## Matching a set value of density of states near the Fermi level in a screen of films that contain barium

It was to be determined which of 10 films that contain barium has a density of states near the Fermi level of 0.875 states/eV per atom within 0.020 states/eV per atom. Candidates were calculated one after the other using Quantum ESPRESSO at the PBE level.

From earlier calculations, the following values of mean nearest-neighbour distance are available for the candidates.

```
candidate,crystal structure,film,mean nearest-neighbour distance (Å)
BaZrO2(11-20),R3m,3.7 Å,2.21
BaNiCuAs2(100),I-4m2,4.2 Å,2.49
BaSi(100),Cmcm,7.6 Å,2.92
Ba2Ca3N10(100),–,"9 Å, Ba at the surface",1.61
BaCaSi2(001),–,"8 Å, Ba at the surface",2.75
BaNi2As2(010),C2/m,8.4 Å,2.51
BaLaBi(010),Imm2,10.4 Å,3.45
BaHfBiSb(11-20),R3m,6.6 Å,3.04
Ba2Ca3Si10(11-20),–,"10 Å, Ba at the surface",2.62
Ba2RuO4(001),I4/mmm,6.8 Å,2.25
```

Earlier results for films that contain barium show that those with a larger mean nearest-neighbour distance mostly have a higher density of states near the Fermi level. This is used to guide the choice of candidates.

The calculations began with BaCaSi2(001), whose density of states near the Fermi level came out as 0.527 states/eV per atom.

A result below the target was obtained, so BaLaBi(010) was selected, having a larger mean nearest-neighbour distance of 3.45 Å. The calculation gave 1.209 states/eV per atom.

A linear estimate from the last two results indicated a mean nearest-neighbour distance of about 3.11 Å. The nearest remaining candidate, BaHfBiSb(11-20) (3.04 Å), yielded 0.864 states/eV per atom.

The target of 0.875 states/eV per atom is thus met within the tolerance, and the search is concluded after three runs.